We look for the biaxial strain in the (0001) plane at which CdSe (wurtzite) has a mean nearest-neighbour distance of 2.6548 Å, within 0.0007 Å, and run optB86b-vdW calculations in VASP 6.6.1 to find it. Runs exist only at the following settings: -1.5, -1, -0.5 and 0 %.

Starting at −1 %, the calculation gives 2.6502 Å. The value so far is too low. Since stretching a crystal usually moves its atoms apart, the search moves to −0.5 %, which gives 2.6551 Å. The target, 2.6548 Å, is reached within the tolerance, and the search stops. Between the runs, interpolation reaches exactly 2.6548 Å at roughly −0.531 %.